## MnFeNi6 (P4/mmm) with the biaxial strain in the (001) plane varied to match a required density

The exercise asked at which biaxial strain in the (001) plane the density of MnFeNi6 (P4/mmm) reached 9.383 g/cm³, within 0.010 g/cm³. Calculations with LDA in VASP were used to answer it. The available settings were -1.6, -0.8, 0, +0.8 and +1.6 %, and no calculations were made between or beyond them.

We began at −1.6 % and obtained 9.458 g/cm³.

At this stage the value was too high. It is known that stretching a crystal usually lowers its density. The search therefore continued with 0 %, and the result was 9.323 g/cm³.

Drawing a straight line through the last two results, we estimated the target at about −0.71 %. We ran at −0.8 %, the nearest available setting, and obtained 9.389 g/cm³.

The result was close enough to 9.383 g/cm³, within the tolerance, and the search stopped here.